We look for the pressure that gives TiSnPb2O6 (P4/mmm) a lattice parameter a of 3.996 Å, within 0.004 Å, using PBEsol calculations in VASP 6.6.1. The available runs cover 0, 3, 6 and 9 GPa and nothing in between.

At 0 GPa, the first calculation yields 4.010 Å. So far the result is too high, and pressure usually shortens the lattice parameters. That points the search toward 6 GPa, where the value becomes 3.967 Å. A linear estimate from the last two results points to about 2.0 GPa. We run the nearest available setting, 3 GPa, and get 3.988 Å. No setting reaches the target of 3.996 Å. It lies between the results for the neighbouring settings 0 GPa and 3 GPa, but neither is within the tolerance. The closer of the two is 3 GPa, with 3.988 Å, and a straight line between the two results meets the target at about 1.9 GPa.

For reference, the runs appear below in the sequence in which they were made.

```
pressure (GPa)  a (Å)
0               4.010
6               3.967
3               3.988
```